Matching a set density of states near the Fermi level within a group of crystals that contain ruthenium

Among 11 crystals that contain ruthenium, one with a density of states near the Fermi level of 0.526 states/eV per atom (tolerance 0.030 states/eV per atom) is sought. Each candidate is calculated in turn with PBE in the unnamed plane-wave code. Candidates with their known mean atomic mass:

```
candidate    structure  mean atomic mass (u)
TaZn2Ru        Heusler                103.19
NbRuPb2O6       P4/mmm                 70.44
NbCo3Ru3Mo          Pm                 83.61
Ru2SnPbO6       P4/mmm                 62.40
Ba2RuSnO6       P4/mmm                 59.04
NiPt2Ru         P4/mmm                137.48
Sc2Cu3Ru3C2      P-4m2                 60.78
Sr2TiRuO6         I4/m                 42.02
BaRu2As2        I4/mmm                 97.86
TiRu            P4/nmm                 74.47
RuMoN2            R-3m                 56.26
```

Earlier results for crystals that contain ruthenium show that those with a higher mean atomic mass mostly have a higher density of states near the Fermi level. This guides the choice.

Start with Sc2Cu3Ru3C2: 0.339 states/eV per atom.

Below the target, so a higher mean atomic mass is needed: TiRu, at 74.47 u, gives 0.817 states/eV per atom.

A linear estimate places the target near a mean atomic mass of 66.14 u. Of the remaining candidates, Ru2SnPbO6 (62.40 u) is closest and yields 0.522 states/eV per atom.

This crystal is therefore the answer, found after three runs.